Using PBE+D3(BJ) in GPAW, we calculated the density of states near the Fermi level of one candidate at a time, looking among 10 crystals that contain tellurium for a value of 0.522 states/eV per atom within 0.010 states/eV per atom. From earlier calculations, the volume per atom was available for all candidates, as shown here.

```
candidate   structure  volume per atom (Å³)
HfSnTeSe3          Cm                26.726
Pt2TeS            R3m                19.478
NbTeS           P-3m1                21.888
Hf2VTe3Se3       P3m1                24.790
Sn3TeSe5         P3m1                26.302
ZrWTe2Se2        P2/m                23.415
SnTe2          P6_3mc                30.236
NbTe2       CdI2 type                24.783
NbTeSe         P6_3mc                23.332
ZrTiTe4         P-3m1                26.501
```

Among crystals that contain tellurium, earlier results showed that the density of states near the Fermi level was mostly lower where the volume per atom was larger. The search followed this trend.

For the first candidate, NbTeS, the calculation gave 0.624 states/eV per atom.

Since the last result was too high, a candidate with a larger volume per atom was taken. For NbTeSe (23.332 Å³), 0.998 states/eV per atom was obtained.

Contrary to the rule of thumb, the value for NbTeSe lay further from the target, which showed that volume per atom alone did not decide the outcome. We continued. Being too high, the result led to the choice of SnTe2, a crystal with a larger volume per atom of 30.236 Å³, which yielded 0.517 states/eV per atom.

With the value inside the tolerance around the target of 0.522 states/eV per atom, this crystal was the answer, found after three runs.